# Cu3Sn (Pmmn): setting the in-plane stress by changing the biaxial strain in the (001) plane

The target is an in-plane stress of 1.4 GPa for Cu3Sn (Pmmn), with a tolerance of 0.4 GPa. The biaxial strain in the (001) plane is varied, and each setting is calculated with r2SCAN+rVV10 in VASP. Only the values -2.4, -1.2, +1.2 and +2.4 % can be sampled in the calculations.

The starting point is −1.2 %. It gives −2.0 GPa. The value so far is too low. We know that more stretching needs more tensile stress. The next run therefore used +1.2 %. It gave 1.7 GPa. The value is within the tolerance. No further runs are needed. The search took two runs. The runs, interpolated, place an exact 1.4 GPa at about +1.01 %.